Question: what thickness of a hydrogen-capped film with (0001) faces gives C (P6_3/mmc) a band gap of 2.474 eV, within 0.010 eV? The runs below use PBEsol as implemented in VASP. The settings I can compute are limited to 6.2, 8.3, 10.4 and 12.5 Å.

The first run, at 12.5 Å, gives 2.422 eV. My first run used the setting at one end of the range, and its result came out too low. That leaves only settings on one side, so I ran 8.3 Å next, which gives 2.527 eV. With the target between the values at 8.3 Å and 12.5 Å, I choose 10.4 Å next. The result is 2.468 eV. The value is close enough to 2.474 eV, so I end the search after three runs.